A search of crystals of space group P-3m1 that contain sulfur for a given elastic constant C12

Among 14 crystals of space group P-3m1 that contain sulfur, one is to be found whose elastic constant C12 equals 44 GPa within a tolerance of 1 GPa. The candidates are calculated one after another, with rVV10 in the unnamed code. Earlier calculations give the formation energy of the candidates, which is tabulated below.

\begin{tabular}{lr}
\hline
candidate & formation energy (eV/atom) \\
\hline
Pt3SnS8 & -0.49 \\
V2Pd3S8 & -0.68 \\
Hf3NbS8 & -1.53 \\
CrGa2S4 & -0.72 \\
TaWS4 & -1.01 \\
Ta3NbS8 & -1.14 \\
In2Ge2S5 & -0.52 \\
Ga2CoS4 & -0.67 \\
ZrNb3S8 & -1.26 \\
Si2SeS3 & -0.51 \\
MnGa2S4 & -0.74 \\
NbSn3S8 & -0.61 \\
NbPt3S8 & -0.54 \\
TaNb3S8 & -1.15 \\
\hline
\end{tabular}

The selection is guided by earlier results for crystals of space group P-3m1 that contain sulfur, in which a higher formation energy mostly accompanies a higher elastic constant C12.

1. The first candidate chosen is TaNb3S8. Its elastic constant C12 is calculated as 33 GPa.
2. This is too low, so a crystal with a higher formation energy is taken next: MnGa2S4, whose formation energy is -0.74 eV/atom. It gives 32 GPa.
3. Against expectation, MnGa2S4 has taken the search further from the target. Thus the formation energy alone does not decide the outcome, and further candidates must be tried. As the result is too low, Pt3SnS8 is taken next, its formation energy of -0.49 eV/atom being higher. The calculation gives 48 GPa.
4. If the last two results are joined by a straight line, the target corresponds to a formation energy of roughly -0.55 eV/atom. Among those not yet calculated, NbPt3S8 (-0.54 eV/atom) is nearest, and the result is 59 GPa.
5. The outcome for NbPt3S8 moves away from the target, so the formation energy is seen to be an imperfect guide. The search is continued with the remaining candidates. A value above the target calls for a crystal with a lower formation energy. The choice falls on CrGa2S4 (-0.72 eV/atom), which yields 44 GPa.

This crystal is therefore the one sought, and the search is ended.